**Finding the biaxial strain in the (0001) plane that gives MoB2 (R-3m) a chosen density**

Task: find the biaxial strain in the (0001) plane that gives MoB2 (R-3m) a density of 6.985 g/cm³, within 0.008 g/cm³. The answer comes from r2SCAN calculations done in the unnamed plane-wave code. Runs can only be done at 0, +0.5, +1 and +1.5 %.

The search starts at 0 %. The result is 7.137 g/cm³. So far the result is too high. It is known that stretching a crystal usually lowers its density. This points to +1 % as the next setting, which gives 7.031 g/cm³.

A straight line through the last two points crosses the target at about +1.43 %. Of the available settings, +1.5 % is nearest. It gives 6.980 g/cm³. This result is close enough to the target, so no further run is needed.